A search over crystals that contain nitrogen for a target minimum direct gap

The search runs over 8 crystals that contain nitrogen. The target minimum direct gap is 0.806 eV, within 0.100 eV. One candidate at a time gets an optB88-vdW calculation in CP2K 2026.2. The atoms were not relaxed in these runs. That step had been done before, with rev-vdW-DF2. For each candidate, the mean atomic mass is already known. Here it is:

| candidate | structure | mean atomic mass (u) |
|---|---|---|
| AlBN2 | Pmmn | 16.45 |
| ScBN2 | Pmm2 | 20.95 |
| InBN2 | Pmm2 | 38.41 |
| Al3Ga5N8 | Pmm2 | 33.85 |
| AlB3PN3 | Imm2 | 16.55 |
| InBN2 | Pmmn | 38.41 |
| BN | P6_3/mmc | 12.41 |
| AlBN2 | Pmm2 | 16.45 |

Among crystals that contain nitrogen, earlier results link the two properties. A higher mean atomic mass mostly comes with a smaller minimum direct gap. That guides the next choice.

We start with AlBN2 (Pmmn). The result is 3.826 eV. The result is too high, so the next mean atomic mass should be higher. InBN2 (Pmm2) has 38.41 u. It gives 0.866 eV. This is close enough to 0.806 eV. So this crystal is the one we wanted.